For GaAlN2 (P3m1), the biaxial strain in the (0001) plane is sought at which the mean nearest-neighbour distance equals 1.907 Å within a tolerance of 0.002 Å. The mean nearest-neighbour distance is calculated with PET-OMAD-S using UPET. Calculations are available only at -2, -1, 0, +1 and +2 %.

Starting at +2 %, the calculation gives 1.925 Å. Stretching a crystal usually moves its atoms apart, as is known. As the value so far is too high, the search continues with 0 %, which produces 1.910 Å. The direction of the last step was correct, but its size was not sufficient. A run further on, at -1 %, yields 1.902 Å. No available setting meets the target. The results for the adjacent settings -1 % and 0 % bracket 1.907 Å, yet both fall outside the tolerance. The nearest result is that of 0 %, namely 1.910 Å, and a straight line between the two results reaches the target at roughly -0.4 %.